Among 9 crystals of space group Pm, which one has a Young's modulus of 169.58 GPa, to within 5.00 GPa? Candidates are calculated one after the other with SevenNet-l3i5 in SevenNet 0.13.0.

Values of the volume per atom from earlier calculations are available for each candidate and are shown in the table below.

```
candidate	volume per atom (Å³)
Al3In5Sb5P3	30.098
ScZn2Al2InO8	11.378
Hf2V2Si3Ge	15.743
Ni3PtSi2Pb2	16.625
Al3GaPN3	12.761
Al8As3P5	21.720
Ge3SnTe2Se2	27.472
SrCaHf2O4F4	13.034
CuAg2Ir9	14.910
```

For crystals of space group Pm, previous results indicate that the Young's modulus is mostly lower where the volume per atom is larger. The next candidate is chosen on this basis.

The first calculation is carried out for Hf2V2Si3Ge and yields a Young's modulus of 152.44 GPa.

The value lies below the target. The search therefore moves to SrCaHf2O4F4, whose volume per atom of 13.034 Å³ is smaller, and obtains 135.07 GPa.

Contrary to expectation, the result for SrCaHf2O4F4 is further from the target. The volume per atom alone does not account for the behaviour, and the search continues. Being below the target, this result points to a crystal with a smaller volume per atom. ScZn2Al2InO8, whose volume per atom is 11.378 Å³, gives 164.93 GPa.

The value agrees with the target of 169.58 GPa within the tolerance, so this crystal is the one being looked for.